The task was to find the share of S replaced by Se that brought the lattice parameter c of Li2MgSnS4 (Pc) to 10.3918 Å, within 0.0300 Å. Calculations were done with SevenNet-0 in SevenNet 0.13.0. The available runs covered 0, 12.5, 50, 75 and 100 % and no other settings.

Starting at 75 %, we obtained 10.7758 Å. As the value was too high and the direction unclear, we made a second run at 100 %. The result was 10.8893 Å.

The last step went the wrong way, so the next run was at 50 %, on the other side. It gave 10.6405 Å. From a straight line through the last two points, the target lay at about 0 %. The run at 0 %, the nearest setting, gave 10.3867 Å. At 0 %, with 10.3867 Å, the target of 10.3918 Å was met. The search took four runs.